For 13 crystals that contain carbon, the aim was to find one with a minimum direct gap of 5.14 eV, within 0.10 eV. The minimum direct gap was obtained one candidate at a time, with PBE+D3(BJ) in VASP. Listed below is the volume per atom of each candidate, taken from earlier calculations.

<table>
<tr><th>candidate</th><th>structure</th><th>volume per atom (Å³)</th></tr>
<tr><td>HC</td><td>P-3m1</td><td>6.327</td></tr>
<tr><td>GeC</td><td>P6_3mc</td><td>11.951</td></tr>
<tr><td>GaBiCS</td><td>R3m</td><td>22.116</td></tr>
<tr><td>LiH3CO3</td><td>Pna2_1</td><td>9.430</td></tr>
<tr><td>K4PbCS</td><td>R3m</td><td>34.928</td></tr>
<tr><td>Al4C3</td><td>R-3m</td><td>10.319</td></tr>
<tr><td>SiC</td><td>P6_3/mmc</td><td>15.832</td></tr>
<tr><td>Si4PbC7</td><td>P-6</td><td>13.453</td></tr>
<tr><td>TaSbC2</td><td>R3m</td><td>18.119</td></tr>
<tr><td>SiC</td><td>wurtzite</td><td>10.277</td></tr>
<tr><td>NaH4C3N3O4</td><td>P-1</td><td>9.870</td></tr>
<tr><td>Ti2CO2</td><td>I-4m2</td><td>12.551</td></tr>
<tr><td>Sc2CO5</td><td>Imm2</td><td>11.595</td></tr>
</table>

Earlier results for crystals that contain carbon show that those with a larger volume per atom mostly have a smaller minimum direct gap, and this was used to guide the choice of candidates. For K4PbCS, the first candidate, the minimum direct gap came out as 1.01 eV. To bring the result up, SiC (P6_3/mmc) was taken next, as its volume per atom of 15.832 Å³ is smaller. It gave 1.58 eV. Too low a result was obtained, and the next candidate, LiH3CO3, was picked for its smaller volume per atom of 9.430 Å³. Its result is 5.21 eV. The target of 5.14 eV is met within the tolerance, so this crystal is the one that was sought.